For TiPbS3 (cubic perovskite), the pressure giving a volume per atom of 20.9 Å³ (within 0.1 Å³) is determined by a series of r2SCAN runs in VASP 6.6.1. Calculations are available for 0, 1.5, 3 and 6 GPa only.

The first calculation, at 0 GPa, results in 21.6 Å³. It is known that pressure lowers the volume per atom. As the current value is too high, 1.5 GPa is run next and gives 21.2 Å³. A straight line through the last two runs reaches the target at about 2.6 GPa. The nearest available setting, 3 GPa, gives 20.9 Å³. This result lies within the tolerance, so no further runs are made.

The table below gives every run in the order performed.

```
pressure (GPa)  volume per atom (Å³)
0                               21.6
1.5                             21.2
3                               20.9
```